Search among 13 films that contain selenium for an ionisation energy of 4.87 eV, within 0.04 eV. Each ionisation energy is calculated separately, with PBEsol in the unnamed plane-wave code.

Below is the band gap for each candidate, taken from earlier calculations.

| candidate | crystal structure | film | band gap (eV) |
|---|---|---|---|
| Ag2SiSe3(100) | Cmc2_1 | 18.0 Å | 0.920 |
| CsErSe4(100) | P4/nbm | 6.1 Å | 0.155 |
| MgZnSe2(11-20) | R3m | 10.2 Å | 2.133 |
| InHgPSe(11-20) | R3m | 6.3 Å | 1.026 |
| Cu4SeO(110) | P-43m | 6.6 Å | 0.594 |
| Cd2TeSe(11-20) | P3m1 | 8.9 Å | 1.522 |
| Zr5Si5Se4O16(001) | – | 13 Å, Se at the surface | 0.418 |
| Pb2SeS(110) | P2/m | 7.4 Å | 0.802 |
| Zn5Te2Se2S(11-20) | R3m | 4.1 Å | 2.490 |
| Zn5Se2S3(100) | C2 | 8.6 Å | 1.498 |
| Ga2HgSe2(010) | – | 9 Å, Se at the surface | 0.833 |
| CdPbSeS(11-20) | R3m | 8.3 Å | 1.665 |
| SrAlGaSe4(101) | P4/nbm | 7.2 Å | 1.938 |

For films that contain selenium, a larger band gap mostly goes with a higher ionisation energy. We use this to pick the next candidate.

The search begins with MgZnSe2(11-20), whose ionisation energy is 5.89 eV. Too high. Next comes a crystal with a smaller band gap, Zr5Si5Se4O16(001) (0.418 eV). Result: 4.77 eV. By a linear estimate the target lies at a band gap near 0.571 eV. Among those left, Cu4SeO(110) is closest (0.594 eV). Its result: 5.20 eV. After three runs, no crystal was found. The wanted crystal should have a band gap from 0.418 eV to 0.594 eV. This follows from the results and from the rule that guided the search. None of the remaining candidates falls in that window. The nearest value came from Zr5Si5Se4O16(001): 4.77 eV.